The task is to find, among 11 crystals of space group P-1, a crystal with a shear modulus of 30.17 GPa, within 3.00 GPa. We calculate the shear modulus for one candidate after another, with PET-OMat-S in UPET 0.3.1. The following table gives the volume per atom for each candidate, as obtained in earlier calculations.

```
candidate       volume per atom (Å³)
CaV4CuO12                     14.141
Sc6Al3Ga2InN12                10.622
FeCuRh2F12                    12.643
Ta2NiO6                       12.917
Sc2Nb2AgAu                    19.600
Zn2NiCuS8                     16.813
TaW12Mo                       16.263
V4HCl                         12.322
AgAuPt3                       16.403
HfTi2VO8                      11.108
TaNbMo2O8                     11.392
```

The choice is guided by what earlier results show for crystals of space group P-1. Within this group, a larger volume per atom mostly comes with a lower shear modulus.

The calculation for TaNbMo2O8 comes first and gives 100.93 GPa. The result is above the target. We therefore choose a candidate with a larger volume per atom, namely TaW12Mo at 16.263 Å³, and obtain 130.92 GPa. This result for TaW12Mo lies further from the target, which the rule of thumb did not predict. So the volume per atom is only part of the picture, and we carry on. We are above the target, and a crystal with a larger volume per atom comes next: Sc2Nb2AgAu, at 19.600 Å³. Its result is 32.94 GPa. That matches the target of 30.17 GPa, so this is the crystal we wanted, and the search is complete after three runs.